## Finding the pressure that gives AuO2F6 (P-1) a chosen density

At what pressure does the density of AuO2F6 (P-1) reach 5.70 g/cm³, within 0.03 g/cm³? Calculations with vdW-DF-C09 in SIESTA 5.4.2 answer this. We may pick from 0, 1.5, 3 and 4.5 GPa. No other setting can be run.

The search begins at 1.5 GPa, with a result of 5.33 g/cm³.

We know that pressure raises the density. The current value is too low. This points to 4.5 GPa as the next setting. The result is 5.71 g/cm³.

It meets the tolerance. In total the search took two runs.